Goal: a band gap of 1.038 eV, within 0.060 eV, among 8 crystals that contain mercury. Method: HSE06@PBE in GPAW, applied to one candidate after another. The crystal structures were relaxed beforehand with PBE. Each candidate's mean atomic mass is known in advance, as follows:

| candidate | structure | mean atomic mass (u) |
|---|---|---|
| AlInHgO4 | R3m | 58.1 |
| CaCdHg6S8 | P-42m | 100.8 |
| Zn2CdHgTe4 | P-42m | 119.3 |
| CdHgC2O6 | R-3 | 43.3 |
| Zn2CdHgS4 | P-42m | 71.5 |
| Zn3HgS4 | P3m1 | 65.6 |
| Zn2CdHgSe4 | P-42m | 95.0 |
| Hg4B3SbO10 | Cm | 62.0 |

Among crystals that contain mercury, a higher mean atomic mass mostly goes with a smaller band gap. Earlier results show this. It guides which candidate to try next.

Starting with Zn2CdHgSe4, we obtain 1.127 eV. We are above the target. We pick a crystal with a higher mean atomic mass. That is CaCdHg6S8, with 100.8 u, and it gives 1.004 eV. This crystal is the one sought. The search took two runs.